At which biaxial strain in the (0001) plane does the mean nearest-neighbour distance of Sb2Te3 (R-3m) reach 3.030 Å, within 0.001 Å? Calculations with PBE+D3(BJ) in VASP answer this. The choice of setting is restricted to -1.5, -1, -0.5 and 0 %.

The first run, at 0 %, gives 3.034 Å. Because stretching a crystal usually moves its atoms apart, a value that is too high calls for a move to -1 %. That setting gives 3.024 Å. By a straight line through the last two results, the target lies at about -0.40 %. Run at the nearest setting, -0.5 %: 3.029 Å. The result is within the tolerance, so the search stops here, after three runs.